# Finding the biaxial strain in the (001) plane that gives Ta2VC3 (Immm) the wanted strain normal to the plane

At which biaxial strain in the (001) plane does the strain normal to the plane of Ta2VC3 (Immm) reach 0.798 %, within 0.100 %? I ran r2SCAN calculations in GPAW to find out. Calculations were possible at -2.4, -1.2, +1.2 and +2.4 %, and at no other settings.

The first calculation, at -2.4 %, gives 1.605 %.

A crystal that is stretched in a plane usually gets thinner across it. Given that the value is too high, +1.2 % is the sensible next setting, and it gives -0.713 %.

A linear estimate gives about -1.1 %. The closest available setting is -1.2 %, with 0.754 %.

Close enough to the target of 0.798 %. Done after three runs.